Screening films that contain gallium for a given work function

Question: which of 16 films that contain gallium has a work function of 4.478 eV, within 0.040 eV? The work function is calculated with PBE in GPAW 26.7.0, one candidate at a time. The table below gives the mean nearest-neighbour distance of every candidate. These values come from earlier calculations.

| candidate | crystal structure | film | mean nearest-neighbour distance (Å) |
|---|---|---|---|
| Al6GaGe(100) | – | 13 Å, Ge at the surface | 2.80 |
| LuGa3(111) | Cu3Au type | 9.8 Å | 2.91 |
| Ga3CoCu(11-20) | P3m1 | 6.2 Å | 2.44 |
| ScGa(110) | CsCl type | 14.2 Å | 2.90 |
| ZrGa3(100) | I4/mmm | 7.8 Å | 2.77 |
| Ti2AlGa(110) | Pmmm | 9.3 Å | 2.78 |
| GaRu3(0001) | P6_3/mmc | 4.4 Å | 2.59 |
| Ga2SnPb(100) | – | 11 Å, Pb at the surface | 3.05 |
| V2Ga5(100) | P4/mbm | 13.5 Å | 2.62 |
| TaGa3(100) | I4/mmm | 5.8 Å | 2.73 |
| YGa2(11-20) | P6/mmm | 4.2 Å | 2.78 |
| HfGa(11-20) | WC type | 9.4 Å | 2.85 |
| AlGaCo2(110) | P4/mmm | 8.1 Å | 2.45 |
| CaAl2GaAs(11-20) | P3m1 | 6.3 Å | 2.68 |
| GaAlAs2(110) | P4/mmm | 13.4 Å | 2.62 |
| GaSe(11-20) | NiAs type | 3.8 Å | 2.64 |

For films that contain gallium, earlier results indicate that the work function is mostly smaller where the mean nearest-neighbour distance is larger. The search uses this to decide which candidate to try. The first candidate is ZrGa3(100). Its work function is 4.160 eV. This is too low. The next candidate is GaSe(11-20), whose mean nearest-neighbour distance is smaller, at 2.64 Å. It gives 4.457 eV. This is the one that was looked for, with the target of 4.478 eV met.